The question was what biaxial strain in the (001) plane brings the minimum direct gap of GaInP2 (I-42d) to 0.85 eV, give or take 0.02 eV. I searched for the answer with rev-vdW-DF2 in CP2K 2026.2. All structures had been relaxed with PBEsol first, and I used them as they were. The settings available to me are -3, -1.5, 0, +1.5 and +3 %, and nothing in between.

I started at −1.5 % and got 1.10 eV.

The value was above the target. Since a single run doesn't show the direction, I made a second one at 0 %, which gave 1.04 eV.

A straight line through the last two runs reaches the target at about +4.7 %. The nearest setting I could use was +3 %, and it gave 0.65 eV.

The last two runs, joined by a straight line, point to about +1.5 %. I went with +1.5 %, the closest I could do, which gave 0.84 eV.

This is close enough to 0.85 eV, and the search ended with that run.